For B2AsN (P-4m2) we search for the pressure that gives a lattice parameter a of 3.016 Å within 0.002 Å. Each run is a GFN1-xTB calculation in tblite 0.8.0. Only 0, 2, 4 and 8 GPa are available as settings for a run.

Our first setting is 4 GPa. It gives 3.007 Å. The current result is too low. It helps to recall that pressure usually shortens the lattice parameters. Following that, we moved to 0 GPa, with a result of 3.025 Å.

A straight line through the last two runs reaches the target at about 2.0 GPa. The nearest setting we can use is 2 GPa, and it gives 3.016 Å. The result lies within the tolerance, and we stop the search at this point.